Which share of In replaced by Sc gives InCuO2 (R-3m) a shear modulus of 43.9 GPa? A deviation of up to 0.5 GPa is accepted. The shear modulus is calculated with r2SCAN in the unnamed plane-wave code. The choice of setting is limited to 0, 33.3, 66.7 and 100 %.

Start at 0 %. This gives 39.7 GPa. The value from the first run is too low. That run used an extreme setting, so every remaining setting lies on one side. We try 33.3 % next and get 40.6 GPa. That is closer, yet still short of the target. So we continue to 100 % and get 49.4 GPa. A straight line through the last two runs reaches the target near 58 %. The nearest available setting is 66.7 %, which gives 43.6 GPa. The target is 43.9 GPa, and this result lies within the tolerance. We stop here.